**Searching among films with (11-20) faces for a given ionisation energy**

Which of 17 films with (11-20) faces has an ionisation energy of 4.094 eV, to within 0.100 eV? The ionisation energy is calculated with PBE0@PBE in GPAW 26.7.0, one candidate at a time. All geometries were taken from earlier relaxations with r2SCAN. We begin with the band gap of each candidate, known from previous calculations and set out below.

```
candidate         crystal structure    film  band gap (eV)
In2AsP(11-20)                  P3m1   8.4 Å           2.47
Zn2CdSe3(11-20)                P3m1   6.1 Å           3.38
Ba2TlPCl2(11-20)              P-6m2   4.4 Å           1.83
Cd2TeSe(11-20)                 P3m1   6.7 Å           3.08
GaInP2(11-20)                   R3m   4.0 Å           3.31
Mg3Se2S(11-20)                 P3m1   4.1 Å           4.50
Al4SbAs2P(11-20)               P3m1   4.1 Å           3.22
Al2GaAs3(11-20)                P3m1   6.0 Å           1.65
InAlSb2(11-20)                 P3m1   4.5 Å           2.73
BaAgAs(11-20)              P6_3/mmc   9.0 Å           1.57
MgZnSe2(11-20)                 P3m1   8.3 Å           4.09
BaMgC2O6(11-20)                R-3m   5.0 Å           6.52
Al2InBP4(11-20)                P3m1   9.4 Å           2.37
MgCdSeS(11-20)                 P3m1  12.5 Å           3.44
Cs2PtC2(11-20)                P-3m1  11.5 Å           2.27
CaGaGeH(11-20)                 P3m1   8.3 Å           1.71
CdTe(11-20)                wurtzite  13.8 Å           2.67
```

Among films with (11-20) faces, a larger band gap has mostly gone with a higher ionisation energy in earlier results, and this guides which candidate to try.

For the first candidate, Al2GaAs3(11-20), we obtain an ionisation energy of 6.046 eV. The result is above the target. The next candidate should have a smaller band gap, and BaAgAs(11-20), at 1.57 eV, gives 4.072 eV. That matches the target of 4.094 eV, so this crystal is the one sought.